Among 13 crystals of four elements, a crystal is sought whose minimum direct gap equals 1.06 eV to within 0.10 eV. Candidates are calculated one after the other with RPBE in GPAW 26.7.0. The crystal structures used here had previously been relaxed with r2SCAN. The mean atomic mass of each candidate is already known and is listed below.

```
candidate	structure	mean atomic mass (u)
AlGaIn4As6	Cm	83.79
Na6AsPO8	P23	23.24
ZrHf2TiO8	Cm	52.01
In5CuSe4S4	Cmm2	77.27
ZnCdHgTe3	Cm	126.86
MgGe2TeO6	Fm-3m	39.32
Ba3SrNb2O9	P6_3/mmc	55.29
Sr2MgTeO6	Fm-3m	42.31
ZnHgSnTe3	Cm	127.91
Zn2Cd3HgS6	Cm	71.75
Ba2TiSnO6	P4/mmm	53.72
ZrHf2SiO8	I-4m2	50.36
Cs6IClO2	P-6m2	99.18
```

In earlier results for crystals of four elements, the mean atomic mass and the minimum direct gap mostly move in opposite directions: a higher mean atomic mass goes with a smaller minimum direct gap. This is used to select candidates. The first candidate is In5CuSe4S4, whose minimum direct gap comes out as 0.34 eV. This is too low, so a crystal with a lower mean atomic mass is taken next: Ba3SrNb2O9, whose mean atomic mass is 55.29 u. It gives 3.49 eV. A straight line through the last two results puts the target at a mean atomic mass of about 72.25 u. Of those left, Zn2Cd3HgS6 comes nearest (71.75 u), and it gives 1.11 eV. This crystal is therefore the one sought, and the search ends.